Which of the films that contain palladium has the wanted ionisation energy

Here 8 films that contain palladium are searched for an ionisation energy of 7.0 eV, within 0.2 eV. r2SCAN runs in GPAW 26.7.0 take them one after another. Below, the band gap of each candidate, taken from earlier calculations.

| candidate | crystal structure | film | band gap (eV) |
|---|---|---|---|
| PdPtAs4(001) | P2_1/c | 6.0 Å | 0.28 |
| Ba2PdO3(001) | Immm | 19.8 Å | 0.30 |
| PdAs2O6(11-20) | P-31m | 4.9 Å | 2.00 |
| Rb2PdCl6(111) | Fm-3m | 11.4 Å | 1.63 |
| Cs2PdI6(100) | I4/mmm | 17.7 Å | 0.67 |
| Sr2PdO3(010) | Immm | 7.9 Å | 0.40 |
| Rb2PdC2(11-20) | P-3m1 | 8.0 Å | 1.05 |
| PdP2(100) | C2/c | 5.9 Å | 0.20 |

Earlier results for films that contain palladium show that a larger band gap mostly goes with a higher ionisation energy. This guides the choice.

To begin, Rb2PdC2(11-20) was calculated. It gives 2.6 eV.

Too low. A crystal with a larger band gap comes next: PdAs2O6(11-20), at 2.00 eV. It gives 7.6 eV.

Above target, so Rb2PdCl6(111) is chosen for its smaller band gap of 1.63 eV. It yields 7.0 eV.

The search ends with Rb2PdCl6(111), at 7.0 eV, after three runs.